To find which of 11 crystals of space group P3m1 reaches a bulk modulus of 103.6 GPa within 3.0 GPa, the bulk modulus is calculated for one candidate after another with LDA in CP2K 2026.2. Earlier calculations give the mean nearest-neighbour distance of each candidate:

| candidate | mean nearest-neighbour distance (Å) |
|---|---|
| CdPbI4 | 3.071 |
| AlIn2AsP2 | 2.473 |
| Ti2Se3S | 2.470 |
| AlGaInP3 | 2.367 |
| AlGaInN3 | 1.938 |
| AlGa2SbP2 | 2.384 |
| ZnCdTe2 | 2.661 |
| Ga4Te2SeS | 2.465 |
| Ge3C | 2.105 |
| GaIn2SbP2 | 2.480 |
| Al3AsP2 | 2.364 |

The choice follows a trend seen in earlier results for crystals of space group P3m1: where the mean nearest-neighbour distance is larger, the bulk modulus is mostly lower.

First calculated: AlGa2SbP2, at 74.1 GPa. Too low. The next choice is Ge3C, whose mean nearest-neighbour distance is smaller at 2.105 Å. It yields 104.9 GPa. It matches the target of 103.6 GPa. Search complete after two runs.